At which pressure the volume per atom of KLiTe2 (P6_3/mmc) reaches 31.57 Å³, within 0.40 Å³, is determined below by a series of PW91 calculations in SIESTA. The available runs are restricted to the settings 0, 1.5, 3 and 6 GPa.

The initial run is made at 0 GPa and gives 36.15 Å³. The last value was too high. Because pressure lowers the volume per atom, the search continued at 3 GPa, where the value is 31.49 Å³. The result agrees with the target of 31.57 Å³ within the tolerance, so no further run is needed.